Search among crystals that contain tellurium for a wanted mean nearest-neighbour distance

The question was which of 12 crystals that contain tellurium would give a mean nearest-neighbour distance of 3.215 Å, with a tolerance of 0.050 Å. Candidates were calculated one after the other with PET-MAD-S 1.6 in UPET 0.3.1.

The table below gives the mean atomic mass of every candidate, which was known beforehand.

| candidate | structure | mean atomic mass (u) |
|---|---|---|
| CrW2TeO12 | Pm | 46 |
| Zn7Te5SeS | Cm | 86 |
| KInTe2 | I4/mcm | 102 |
| Hf2Sn2TeSe2S5 | P1 | 87 |
| MgCdTeS | P3m1 | 74 |
| WTeO6 | R-3 | 51 |
| GaInTeSe | Fmmm | 98 |
| Mg2Cd2Te3Se | C2 | 92 |
| Pd4Sb4TeSe3 | R3 | 106 |
| Pb4Te3Se | R-3m | 161 |
| WTeSO9 | P3m1 | 41 |
| GeBiTe2 | P2/m | 134 |

Among crystals that contain tellurium, earlier results indicated that the mean nearest-neighbour distance was mostly larger where the mean atomic mass was higher. The search was guided by this. First, GaInTeSe was calculated, giving a mean nearest-neighbour distance of 2.698 Å. The result was below the target, and we moved to a higher mean atomic mass with GeBiTe2 (134 u), which gave 3.124 Å. The value fell short of the target, so the search turned to a crystal with a higher mean atomic mass, Pb4Te3Se at 161 u. The result was 3.214 Å. That result matched 3.215 Å within the tolerance, so the search stopped after three runs.